The target here is a film height of 7.15 Å for BiSbTe3 (single layer), accepted within 0.02 Å. Runs at different values of the biaxial strain in its plane are calculated with LDA in GPAW 26.7.0 until one meets it. The set of settings for which runs can be carried out is fixed to 0, +1.5, +3 and +6 %.

The first run, at 0 %, gives 7.38 Å. Because the first run was made at an extreme setting and came out too high, every remaining choice lies on one side of it. The workflow therefore moves to +1.5 %, and this run returns 7.26 Å.

A straight line through the last two runs reaches the target at about +2.9 %. The nearest available setting is +3 %, which gives 7.15 Å. With this result inside the tolerance, the workflow stops, having used three runs in total.

For reference, the following table gives each run in sequence, as it was performed.

```
strain (%),height (Å)
0,7.38
1.5,7.26
3,7.15
```